## Selecting from crystals that contain magnesium a crystal with a wanted maximum zone-centre phonon frequency without LO shift

Among 12 crystals that contain magnesium, we seek a maximum zone-centre phonon frequency without LO shift of 199.96 cm⁻¹, within 20.00 cm⁻¹. Each trial is one CHGNet 0.3.0 calculation in the chgnet package.

Below, mean nearest-neighbour distance for each candidate, taken from earlier calculations.

```
candidate,structure,mean nearest-neighbour distance (Å)
BaSrMgO3,Imm2,2.2574
MgTiO3,Imma,1.9796
MgF2,rutile,2.0105
MgInAg2,Heusler,2.9308
MgAg3,Cu3Au type,2.9490
MgZnTe2O8,P2,1.9437
MgS,P6_3mc,2.4642
MgSiN2,I-42d,1.8503
MgCuO2,P3m1,1.9703
MgHfO3,cubic perovskite,2.2030
MgHgW2O8,P2,1.9369
MgZn2O3,P3m1,1.9970
```

Earlier results for crystals that contain magnesium show mean nearest-neighbour distance and maximum zone-centre phonon frequency without LO shift mostly moving in opposite directions: a larger mean nearest-neighbour distance, a lower maximum zone-centre phonon frequency without LO shift. The next candidate is chosen accordingly.

Calculating MgF2 first yields a maximum zone-centre phonon frequency without LO shift of 458.55 cm⁻¹.

To bring the value down, we choose a larger mean nearest-neighbour distance. MgS has 2.4642 Å and gives 276.96 cm⁻¹.

The result is above the target, so we move to a larger mean nearest-neighbour distance and take MgInAg2, at 2.9308 Å. Result: 135.59 cm⁻¹.

The results so far and the rule guiding the search place the mean nearest-neighbour distance of the wanted crystal between 2.4642 Å and 2.9308 Å. No untried candidate lies in this range, so the search ends without a match. The closest result was that of MgInAg2, at 135.59 cm⁻¹.